At which shear strain between [1-100] and [11-20] does the minimum direct gap of SiC (P6_3mc) come to 4.59 eV, within 0.01 eV? Calculations with evGW@r2SCAN in VASP are used to answer this. Before the present calculations, each structure was relaxed with HSE06. No runs can be made at settings other than 0, +1.5, +3 and +4.5 %.

The initial run is at 0 %. It gives 4.72 eV.

The first run used the setting at one end of the range. Its value was too high. Only settings on one side are left, so +1.5 % is next. It gives 4.66 eV.

Fitting a straight line to the last two results puts the target near +3.3 %. The run is made at +3 %, the nearest available setting, giving 4.58 eV.

The result lies close enough to the target of 4.59 eV, so no further run is needed.